Task: find the share of Ba replaced by Sr at which the linear thermal expansion coefficient at 300 K of BaAlGeH (P3m1) reaches 16.5 ×10⁻⁶/K, within 0.4 ×10⁻⁶/K. We answer this with PET-OMAD-S calculations in UPET. The available settings are 0, 33.3, 66.7 and 100 %. No other values can be used.

The search starts at 33.3 %, with a result of 17.2 ×10⁻⁶/K. The result is above the target. To find the direction, we run at 0 %. This gives 15.2 ×10⁻⁶/K. No setting meets the tolerance. The neighbouring settings 0 % and 33.3 % give results on either side of 16.5 ×10⁻⁶/K. The better of the two is 33.3 %, at 17.2 ×10⁻⁶/K. Linear interpolation puts the target near 22 %.